The following runs, performed with PBEsol in Quantum ESPRESSO, seek the biaxial strain in the (001) plane that brings the density of Ti2NbN3 (I4/mmm) to 6.399 g/cm³, with a tolerance of 0.010 g/cm³. Calculations are available only at the following settings: 0, +0.75, +1.5 and +2.25 %.

Starting at 0 %, the value obtained is 6.554 g/cm³. So far the result is too high. It is known that stretching a crystal usually lowers its density. The search therefore moves to +0.75 %, which yields 6.476 g/cm³. The straight line defined by the last two runs meets the target at approximately +1.49 %. The next run is therefore made at +1.5 %, the nearest available setting, giving 6.399 g/cm³. This value meets the target of 6.399 g/cm³ within the tolerance, which concludes the search.

The table that follows gathers all of the runs described above, in their original order.

\begin{tabular}{lr}
\hline
strain (\%) & density (g/cm³) \\
\hline
0 & 6.554 \\
0.75 & 6.476 \\
1.5 & 6.399 \\
\hline
\end{tabular}